## Screening crystals of two elements by effective electron mass

The task is to find, among 9 crystals of two elements, the one with an effective electron mass of 0.250 mₑ within 0.020 mₑ. Calculations with HSE06 in VASP treat the candidates one by one.

Earlier calculations provide the minimum direct gap of every candidate. The table shows these values.

| candidate | structure | minimum direct gap (eV) |
|---|---|---|
| Nb2O5 | C2/m | 4.5 |
| CdTe | wurtzite | 1.5 |
| CdS | wurtzite | 2.2 |
| ZnO | wurtzite | 2.5 |
| CdSe | wurtzite | 1.6 |
| Ge3N4 | P6_3/m | 3.8 |
| BaO | rock salt | 3.3 |
| CaF2 | fluorite | 9.6 |
| GeSe2 | P4_12_12 | 2.5 |

In earlier results for crystals of two elements, the effective electron mass is mostly larger when the minimum direct gap is larger. The candidates are chosen with this in mind. The first result, for CdSe, is 0.112 mₑ. Since the value lies below the target, the search picks BaO, whose minimum direct gap of 3.3 eV is larger. It gives 0.493 mₑ. A straight line through the last two results reaches the target at a minimum direct gap near 2.2 eV. Nearest among those left is CdS (2.2 eV), with a result of 0.169 mₑ. Too low. A candidate with a larger minimum direct gap follows, namely ZnO at 2.5 eV, and yields 0.242 mₑ. The search ends with ZnO, which gives 0.242 mₑ and so meets the target of 0.250 mₑ. It took four runs.